# A search over crystals that contain aluminium for a given elastic constant C33

The task is to pick out, from 12 crystals that contain aluminium, a crystal whose elastic constant C33 is 167.94 GPa within 7.00 GPa. Each candidate is calculated in turn with MACE-MPA-0, using MACE. From earlier calculations, the formation energy of each candidate is already known. Here they are:

```
candidate,structure,formation energy (eV/atom)
Al2GeSnO6,R3,-2.1812
Li4AlAgAu2,R-3m,-0.3945
GdAl3Ni,I4mm,-0.5714
BaAl2SnO6,P4/mmm,-2.3668
Al4AsP3,R3m,-0.5929
AlInAu6,P4/mmm,-0.1473
NbAlCoCu,P4mm,-0.2573
Al4CuRu,P4/mmm,-0.3269
LuScAl2O6,P4/mmm,-3.1558
Al4Bi3AsO12,R3m,-2.2013
AlIn2As2N,P3m1,-0.0851
Al3Ge2,P4/mbm,0.1643
```

Earlier results for crystals that contain aluminium show that those with a higher formation energy mostly have a lower elastic constant C33, so I used that to guide the choice.

I started with Al4Bi3AsO12, which gave 214.93 GPa.

The value is too high, so the next choice was Al2GeSnO6, whose formation energy is higher at -2.1812 eV/atom. It came out at 213.73 GPa.

That is too high, so the next candidate has a higher formation energy: Al4AsP3, with -0.5929 eV/atom. It gave 172.34 GPa.

That matches the target of 167.94 GPa within the tolerance, so this is the crystal I was looking for. It took three runs to find it.